Using MACE-MPA-0 in MACE, we calculate the maximum zone-centre phonon frequency without LO shift of 11 crystals that contain sulfur one at a time until one reaches 319.24 cm⁻¹, within 20.00 cm⁻¹.

The table lists the mean nearest-neighbour distance of every candidate, taken from earlier calculations.

```
candidate           mean nearest-neighbour distance (Å)
MgZnHgS3 (P3m1)                                    2.43
LaSc2S4Br (P4/mmm)                                 2.60
Nb3CS2 (P-3m1)                                     2.40
CsLuCdS3 (Cmcm)                                    2.73
Cu4TeSeS2 (P-6m2)                                  2.52
ZrS (NiAs type)                                    2.64
AgSbSO (P3m1)                                      2.31
Eu2TeS (P4/mmm)                                    3.12
Zn2BeHgS4 (P3m1)                                   2.29
CoNiPbS4 (Cm)                                      2.25
CaMgS2 (R-3m)                                      2.70
```

Among crystals that contain sulfur, a larger mean nearest-neighbour distance mostly goes with a lower maximum zone-centre phonon frequency without LO shift, according to earlier results. This guides our next pick. For CoNiPbS4, our first candidate, the maximum zone-centre phonon frequency without LO shift is 383.19 cm⁻¹. Too high. A larger mean nearest-neighbour distance should help, so we try AgSbSO (2.31 Å) and get 730.19 cm⁻¹. The result for AgSbSO moves away from the target, against the rule of thumb, so the mean nearest-neighbour distance does not decide everything. We need a lower value, so we choose CsLuCdS3, with a larger mean nearest-neighbour distance of 2.73 Å. Its result is 300.55 cm⁻¹. This is the crystal we are looking for, so the search stops here.